At which pressure does the volume per atom of V3MoO8 (Cm) reach 11.16 Å³, within 0.03 Å³? I answer this with vdW-DF-C09 calculations in SIESTA 5.4.2. Calculations can be run at 0, 3, 6, 9 and 12 GPa, but not at values in between or beyond these.

At 0 GPa, the first calculation yields 11.33 Å³. At this point the result was too high. It is known that pressure lowers the volume per atom, so the next run used 3 GPa and gave 11.16 Å³. With that, the target is met and no further runs are needed.